The task: find, among 13 crystals that contain oxygen, one with a minimum direct gap of 2.83 eV, to within 0.09 eV. Each candidate is calculated separately with PBEsol in the unnamed code. Here is the mean nearest-neighbour distance for each candidate, taken from earlier calculations.

\begin{tabular}{lrr}
\hline
candidate & structure & mean nearest-neighbour distance (Å) \\
\hline
CaZnSi2O6 & C2/c & 1.7348 \\
Ca4P2O & I4/mmm & 2.5038 \\
Y3Si5N9O & Pbcm & 1.8140 \\
Y2Zr2O7 & Fd-3m & 2.1246 \\
Sc2Zr2O7 & Fd-3m & 2.0971 \\
LaMg2NbO6 & Fm-3m & 2.2002 \\
Ba2ZnWO6 & Fm-3m & 2.1309 \\
La2ScAlO6 & P4/mmm & 2.0673 \\
Ca2Ge3O8 & C2/m & 1.9446 \\
LaAl3O6 & P3m1 & 1.9118 \\
SrCaTi2O6 & Fm-3m & 2.0936 \\
SrSc2ZrO6 & Pmc2\_1 & 2.0964 \\
Ce3ZrO8 & C2/c & 2.1932 \\
\hline
\end{tabular}

In crystals that contain oxygen, mean nearest-neighbour distance and minimum direct gap mostly move in opposite directions: a larger mean nearest-neighbour distance goes with a smaller minimum direct gap. Earlier results show this, and we use it here.

First candidate: Ca2Ge3O8. Result: 3.50 eV.

This is too high. So the next crystal should have a larger mean nearest-neighbour distance. We take La2ScAlO6, with mean nearest-neighbour distance 2.0673 Å. It gives 2.85 eV.

So La2ScAlO6 is the answer. Its value of 2.85 eV meets the target of 2.83 eV.